## The mean nearest-neighbour distance of Ga4SbAs3 (Cm) as a function of strain along [001] under uniaxial stress

Using PBEsol in the unnamed code, we search for the strain along [001] under uniaxial stress at which Ga4SbAs3 (Cm) has a mean nearest-neighbour distance of 2.4836 Å, to within 0.0010 Å. Calculations are available only at -1.5, 0, +1.5 and +3 %.

The first run, at -1.5 %, gives 2.4674 Å. The value so far is too low. Since stretching a crystal usually moves its atoms apart, the next run used +1.5 %, which gave 2.4811 Å. The change went the right way but fell short. Continuing to +3 % gives 2.4867 Å. Neither +1.5 % nor +3 % reaches 2.4836 Å within the tolerance, although the two neighbouring settings bracket it. A linear fit through both results gives about +2.2 %. The best available setting is +1.5 %, with 2.4811 Å.